# Finding a crystal with the wanted effective hole mass among crystals that contain sulfur

Among 8 crystals that contain sulfur, I wanted one with an effective hole mass of 0.326 mₑ, to within 0.010 mₑ. The effective hole mass was calculated with PBEsol+U in VASP for one candidate at a time. All structures come from an earlier relaxation with PBEsol.

From earlier calculations I have the minimum direct gap for every candidate:

```json
[
  {"candidate": "MgZn2CdS4 (P3m1)", "minimum direct gap (eV)": 1.764},
  {"candidate": "LiCuS (P4_2/mmc)", "minimum direct gap (eV)": 1.083},
  {"candidate": "MgCd3SeS3 (R3m)", "minimum direct gap (eV)": 1.349},
  {"candidate": "Zn7Se2S5 (I-4m2)", "minimum direct gap (eV)": 2.150},
  {"candidate": "ZnCd3SeS3 (R3m)", "minimum direct gap (eV)": 1.114},
  {"candidate": "Mg3Zn2CdSe3S3 (P31m)", "minimum direct gap (eV)": 1.923},
  {"candidate": "K2LiVS4 (Fddd)", "minimum direct gap (eV)": 1.785},
  {"candidate": "Zn4Te2SeS (Amm2)", "minimum direct gap (eV)": 0.848}
]
```

In earlier results for crystals that contain sulfur, the effective hole mass is mostly larger when the minimum direct gap is larger. This trend guides the choice.

I started with Mg3Zn2CdSe3S3, which gives 0.365 mₑ. Too high. I moved to K2LiVS4, whose minimum direct gap is smaller at 1.785 eV, and got 1.949 mₑ. For K2LiVS4 the value went the wrong way despite its minimum direct gap. The rule of thumb does not hold every time, and I carried on. To bring the value down I chose Zn4Te2SeS, with a smaller minimum direct gap (0.848 eV). It gives 0.248 mₑ. That is too low, so next is a crystal with a larger minimum direct gap: LiCuS, with 1.083 eV. It gives 0.333 mₑ. This crystal fits the target within the tolerance, and I stopped the search after four runs.